The search covers 11 crystals of space group Imma. The target is a formation energy of -0.3065 eV/atom with a tolerance of 0.0700 eV/atom, and each candidate is calculated singly with PBEsol in the unnamed code. The mean atomic mass of each candidate needs no new calculation. It is given in the table below.

| candidate | mean atomic mass (u) |
|---|---|
| AlCuMo | 62 |
| NiPd | 83 |
| LiWSbO6 | 45 |
| TiCoIr | 100 |
| LiWBiO6 | 55 |
| TaCoIr | 144 |
| ZnCdSb2O7 | 48 |
| MgAlGaO4 | 26 |
| CaRuO3 | 38 |
| BaCu2PbTe4 | 123 |
| LiWAsO6 | 40 |

Earlier work on crystals of space group Imma links the mean atomic mass to the formation energy. Where the mean atomic mass is higher, the formation energy is mostly higher as well. This guides the selection.

First, ZnCdSb2O7 is examined. Its formation energy is -1.3637 eV/atom. Too low a value calls for a higher mean atomic mass. The candidate TiCoIr, with 100 u, is calculated next and gives -0.4492 eV/atom. The result is below the target. Moving to a higher mean atomic mass leads to BaCu2PbTe4, whose mean atomic mass is 123 u. The calculation gives -0.5194 eV/atom. The result for BaCu2PbTe4 moved away from the target, against the rule of thumb. The mean atomic mass is therefore not all that counts. The search goes on. Since the result is too low, a candidate with a higher mean atomic mass is chosen. TaCoIr has a mean atomic mass of 144 u and gives -0.3289 eV/atom. This is the crystal that was looked for. No further candidate needs to be examined.